Finding a target electronic permittivity among crystals that contain zirconium

Which of 10 crystals that contain zirconium has an electronic permittivity of 4.47, within 0.10? The electronic permittivity is calculated with PBE in VASP, one candidate at a time.

Earlier calculations give the band gap for every candidate, as listed below.

```json
[
  {"candidate": "CaZrAl2O6 (R32)", "band gap (eV)": 3.7},
  {"candidate": "ZrHfTi2O8 (P-4m2)", "band gap (eV)": 2.4},
  {"candidate": "ZrTiO4 (P-42_1m)", "band gap (eV)": 2.3},
  {"candidate": "Ba2Zr2TiPbO9 (P3m1)", "band gap (eV)": 2.6},
  {"candidate": "ZrSiO4 (I4_1/amd)", "band gap (eV)": 4.6},
  {"candidate": "Sr2ZrHfO6 (Amm2)", "band gap (eV)": 3.6},
  {"candidate": "ZrCoSb (half-Heusler)", "band gap (eV)": 1.1},
  {"candidate": "ZrTiSiSnO8 (I-4m2)", "band gap (eV)": 2.4},
  {"candidate": "PbZrO3 (P4mm)", "band gap (eV)": 2.2},
  {"candidate": "Zr2GeO6 (C2)", "band gap (eV)": 4.5}
]
```

For crystals that contain zirconium, previous results suggest a simple guide: where the band gap is larger, the electronic permittivity is mostly lower. The candidates are picked with this in mind.

The first candidate is Ba2Zr2TiPbO9, with an electronic permittivity of 5.80.

Because this is too high, we try CaZrAl2O6, which has a larger band gap (3.7 eV), and obtain 4.52.

That is within the tolerance of the target, and this crystal is the one we wanted.